The goal is a band gap of 0.284 eV, within 0.005 eV, for GaInAs2 (P-4m2), and the setting we vary is the biaxial strain in the (001) plane. All runs use r2SCAN+D3(BJ) in GPAW 26.7.0. The crystal structures used here had been relaxed beforehand with r2SCAN. The calculations can only be carried out at -0.8, 0, +0.8 and +1.6 %, so the answer has to come from among these settings.

The search begins at 0 %, where the value is 0.311 eV. Because the result is too high and the trend is not yet known, a second calculation follows at +1.6 %, with 0.247 eV.

A straight line through the last two runs reaches the target at about +0.68 %. The nearest available setting is +0.8 %, and it gives 0.281 eV. This meets the tolerance, and the search is finished.